Calculations with LDA in GPAW 26.7.0 were used to establish the biaxial strain in the (001) plane at which Al2CdTe4 (I-4) attained a mean nearest-neighbour distance of 2.634 Å, with a tolerance of 0.001 Å. The grid of settings comprised -3, -1.5, 0, +1.5 and +3 % only.

A first calculation was made at −1.5 % and gave 2.629 Å.

The value obtained so far was too low. Since stretching a crystal usually moves its atoms apart, the next run used +1.5 %, which gave 2.640 Å.

A straight line through the last two runs reached the target at about −0.1 %. The nearest available setting was 0 %, which gave 2.634 Å.

The value was within the tolerance, and the search was complete after three runs.